The question was at which biaxial strain in the (100) plane the mean nearest-neighbour distance of W2MoSi6 (C222) came to 2.5741 Å, within 0.0030 Å. This was answered by PET-MAD-S 1.6 calculations in UPET 0.3.1. Runs were possible only at -1.6, -0.8, 0, +0.8 and +1.6 %.

The first run, at +1.6 %, gave 2.5870 Å. So far the result was too high. It is known that stretching a crystal usually moves its atoms apart. On that basis +0.8 % was chosen next. It gave 2.5726 Å. That met the target within the tolerance. The search was closed after two runs. An interpolation between the runs put the exact value of 2.5741 Å at about +0.883 %.